# Finding the biaxial strain in the (010) plane that gives Al6Ni5Pd (C2/m) the wanted volume per atom

The question is at which biaxial strain in the (010) plane the volume per atom of Al6Ni5Pd (C2/m) reaches 12.47 Å³, within 0.01 Å³. We answer it with SevenNet-l3i5 calculations in SevenNet. The set of possible runs is limited to -1.5, -0.75, 0, +0.75 and +1.5 %.

Starting at 0 %, the result is 12.50 Å³.

The current value is too high. It is known that stretching a crystal usually gives it more volume. Following that, the next setting is −0.75 %, with a result of 12.47 Å³.

That meets the target of 12.47 Å³ within the tolerance. The search took two runs in total.